## Screening crystals of space group R3m for a target band gap

In this exercise, we search 10 crystals of space group R3m for one with a band gap of 5.64 eV, to within 0.20 eV. Each candidate is calculated separately with rSCAN in GPAW 26.7.0. The atomic positions and cell shapes were relaxed with LDA first.

For every candidate, the mean atomic mass is known in advance. Here are the values:

| candidate | mean atomic mass (u) |
|---|---|
| CdHgTeS | 118 |
| Al2SbAs | 63 |
| BeGeAs2 | 58 |
| SiGe2C | 46 |
| BeGeBi2 | 125 |
| HgPbTeS | 142 |
| Si3GeO8 | 24 |
| Si3SnO8 | 28 |
| AgAuSeS | 104 |
| GaAlAs2 | 62 |

We pick candidates with one trend in mind. In earlier results for crystals of space group R3m, a higher mean atomic mass mostly came with a smaller band gap.

The first candidate is HgPbTeS, and its band gap comes out as 0.37 eV. Since we are below the target, we move to a lower mean atomic mass and try Si3SnO8, with a mean atomic mass of 28 u. This gives 3.98 eV. That is too low, so the next candidate should have a lower mean atomic mass: Si3GeO8, with 24 u. It gives 5.54 eV. The result is within the tolerance, and this crystal is the one the search was after.